A crystal with a given Young's modulus among crystals that contain niobium

We search 8 crystals that contain niobium for a Young's modulus of 242 GPa, allowing 9 GPa. One candidate at a time is calculated with PET-MAD-S 1.6 in UPET.

The mean nearest-neighbour distance of every candidate is already known from earlier calculations. The table lists these values.

| candidate | structure | mean nearest-neighbour distance (Å) |
|---|---|---|
| Nb4VC2N3 | P-6m2 | 2.1987 |
| TaNbMo2 | P2/m | 2.7786 |
| ZrHfNb2N4 | Pmm2 | 2.2292 |
| Nb2AsP | Cm | 2.5560 |
| Ta4NbC5 | P-6m2 | 2.2676 |
| Ta3NbC4 | Pmmm | 2.2235 |
| NbW3C4 | Pm-3m | 2.1941 |
| Nb2W3 | C2/m | 2.7699 |

Earlier results hold a useful trend for crystals that contain niobium. Their Young's moduli mostly fall as their mean nearest-neighbour distances rise, so a larger mean nearest-neighbour distance points to a lower Young's modulus, and this guides the choice. For the first candidate, Ta3NbC4, the result is 344 GPa. Too high, so we move to a larger mean nearest-neighbour distance. For Nb2AsP, with 2.5560 Å, the result is 239 GPa. That meets the tolerance. The search ends here after two runs.